Finding a target phonon-limited resistivity at 300 K among crystals of three elements

Which of 11 crystals of three elements has a phonon-limited resistivity at 300 K of 19.14 μΩ cm, within 1.00 μΩ cm? The phonon-limited resistivity at 300 K is calculated with PBEsol in the unnamed code, one candidate at a time.

For each candidate, the Drude plasma energy is known from earlier work. The table collects these results.

| candidate | Drude plasma energy (eV) |
|---|---|
| NbVC2 (P-6m2) | 5.4 |
| TiMoC (I-4m2) | 3.1 |
| AlGaRu2 (Heusler) | 7.1 |
| Al3Ni2Ru (P4/mmm) | 5.2 |
| TiW2N3 (P-6m2) | 4.2 |
| Al3Cu2Ru (P4/mmm) | 5.5 |
| MgCuSn (half-Heusler) | 7.0 |
| Al2NiPt (Heusler) | 7.3 |
| TiNbSi4 (F222) | 4.2 |
| VWC2 (P-3m1) | 5.0 |
| CoPtSi (half-Heusler) | 6.0 |

Earlier work on crystals of three elements shows a trend. A higher Drude plasma energy mostly comes with a lower phonon-limited resistivity at 300 K. The next candidate is chosen with this in mind.

1. TiW2N3 is calculated first. It gives 33.07 μΩ cm.
2. The result is too high. We turn to a higher Drude plasma energy and choose NbVC2 (5.4 eV). It yields 23.77 μΩ cm.
3. From the last two results, a linear estimate gives a Drude plasma energy of about 6.0 eV. Among the remaining crystals, CoPtSi is nearest, at 6.0 eV. The calculation gives 4.21 μΩ cm.
4. The last two results suggest, on a straight line, a Drude plasma energy of about 5.5 eV. So Al3Cu2Ru comes next, with 5.5 eV. It gives 7.64 μΩ cm.

The target was 19.14 μΩ cm. By the data and the search rule, the wanted Drude plasma energy lies between 5.4 eV and 5.5 eV. None of the remaining candidates lies in this range. The closest was NbVC2, at 23.77 μΩ cm. So the search found no crystal.